Among 14 crystals that contain lutetium, we look for one whose transverse speed of sound is 3.826 km/s, give or take 0.080 km/s, using SevenNet-l3i5 in SevenNet 0.13.0 to calculate one candidate after another.

Earlier calculations give the mean nearest-neighbour distance of each candidate, as listed below.

| candidate | mean nearest-neighbour distance (Å) |
|---|---|
| LuTaO4 (Pnc2) | 1.9693 |
| LuYSiGeO7 (P1) | 1.7902 |
| LuY2ScO6 (R3) | 2.1564 |
| Cs2LiLuCl6 (R-3m) | 2.8143 |
| LuYMgGe2 (Cmmm) | 2.7534 |
| Lu2Sn2O7 (C2/m) | 2.0090 |
| LuNbGe2O8 (I-4m2) | 1.8305 |
| LaLuNb2O8 (C2) | 1.9832 |
| LuYV2O8 (I-4) | 1.8547 |
| LuGa2InO6 (Cm) | 1.9608 |
| Lu3TaO7 (Cmmm) | 2.0792 |
| LuAu (CsCl type) | 3.0600 |
| LuNbSiGeO8 (I-4m2) | 1.7742 |
| LuTaO4 (Cmc2_1) | 2.0061 |

Among crystals that contain lutetium, a larger mean nearest-neighbour distance has mostly gone with a lower transverse speed of sound in earlier results, and the search uses this to pick candidates.

The first candidate is LuNbGe2O8, with a transverse speed of sound of 3.510 km/s. That is too low, so the next candidate should have a smaller mean nearest-neighbour distance: LuNbSiGeO8, at 1.7742 Å. It gives 3.796 km/s. The value lies within the tolerance, which makes this crystal the answer to the search.